### Target mean nearest-neighbour distance of SiGeN2O (P2_1) by varying the thickness of a film with (100) faces

We searched for the thickness of a film with (100) faces that brings the mean nearest-neighbour distance of SiGeN2O (P2_1) to 1.675 Å within 0.001 Å, using LDA in the unnamed code. The calculations are limited to 4.8, 9.5, 14.3 and 19.1 Å.

At 19.1 Å, the starting value is 1.677 Å. Since the first run was already at an end of the range and came out too high, all remaining settings lie on one side. 9.5 Å is next and gives 1.669 Å. The results at 9.5 Å and 19.1 Å enclose the target. At 14.3 Å, between them, we get 1.675 Å. The target, 1.675 Å, is met within tolerance, and the search ends.

In order of execution, the runs were as follows.

```
thickness (Å)  mean nearest-neighbour distance (Å)
19.1                                         1.677
9.5                                          1.669
14.3                                         1.675
```